Runs with PBEsol in GPAW were made to find the pressure at which Si7SnC8 (Cm) had a lattice parameter c of 5.3712 Å, within 0.0040 Å. The set of settings at which runs could be made was restricted to 0, 3, 6 and 9 GPa.

A first calculation was made at 6 GPa. The result was 5.3970 Å.

The run left the value too high. As pressure usually shortens the lattice parameters, the setting was moved to 9 GPa, and the result was 5.3740 Å. With the result within the tolerance around the target of 5.3712 Å, the search was complete after two runs.